## Matching a wanted refractive index at 589 nm with excitons within a set of crystals that contain magnesium

We want to find, among 14 crystals that contain magnesium, a crystal whose refractive index at 589 nm with excitons is 2.58, allowing 0.03. The refractive index at 589 nm with excitons is calculated for one candidate after another with HSE06+BSE in VASP. For the structures themselves we relied on a previous relaxation with r2SCAN.

The following table shows the mean atomic mass, which is known for every candidate.

```
candidate     structure  mean atomic mass (u)
MgSiN2            I-42d                 20.10
MgZnO2             Pmmn                 30.42
Mg2SeS            I-42d                 39.91
Mg3SeS2            Cmcm                 36.00
SrMgTe2            R-3m                 91.78
SrMgC4             Cmmm                 26.66
MgSO4              Cmcm                 20.06
Mg4ZnO5          I4/mmm                 24.26
MgZn3O4            Pmmm                 35.56
CaMgSn2O6            R3                 39.78
MgZn3SeS3           R3m                 49.45
MgSe        zinc blende                 51.64
Mg2Al3GaO8         R-3m                 23.38
SrMgTi2O6         Fm-3m                 30.37
```

In earlier results for crystals that contain magnesium, the mean atomic mass and the refractive index at 589 nm with excitons mostly rise together: a higher mean atomic mass tends to come with a higher refractive index at 589 nm with excitons. This informs which candidate we take.

First we calculate SrMgTe2 and obtain 3.07. We are above the target, so we move to a lower mean atomic mass and take MgZn3SeS3 (49.45 u). The result is 2.59. The search is complete after two runs, since this crystal meets the requirement.